For Sn3Te2Se (C2/m), the strain along [010] under uniaxial stress giving a volume per atom of 30.479 Å³, within 0.020 Å³, is located through r2SCAN calculations in VASP 6.6.1. The answer must come from runs at -1.6, -0.8, 0, +0.8 and +1.6 %, since these are the only settings that can be computed.

Starting at 0 % gives 30.585 Å³.

Stretching a crystal usually gives it more volume. As the value is too high, -0.8 % is the next setting to try. It gives 30.487 Å³. This is close enough to 30.479 Å³. The search is complete.